Among 9 crystals of space group R3m, we look for a Debye temperature of 201.07 K, allowing a tolerance of 10.00 K. The Debye temperature is computed with PET-OMat-S in UPET, one candidate at a time.

Each candidate's mean atomic mass is available beforehand and is shown below.

| candidate | mean atomic mass (u) |
|---|---|
| MgZn4S5 | 45 |
| GaBP2 | 36 |
| Ge3Sn2Pb2C | 110 |
| AlCdSbSe | 85 |
| Y2Ni2SiTe | 75 |
| Al7As6P | 48 |
| Hf2NbMoC4 | 74 |
| VAlSiC | 30 |
| Be3Hg2Se3S2 | 73 |

In crystals of space group R3m, as earlier results show, those with a higher mean atomic mass mostly have a lower Debye temperature. The search is directed accordingly.

The search begins with Be3Hg2Se3S2. Its Debye temperature is 271.49 K. Because this is too high, the search moves to AlCdSbSe, a crystal with a higher mean atomic mass of 85 u. Its result is 224.76 K. The value exceeds the target, so we turn to a higher mean atomic mass and calculate Ge3Sn2Pb2C (110 u), which yields 197.70 K. This crystal matches the target of 201.07 K within the tolerance and is the one that was looked for.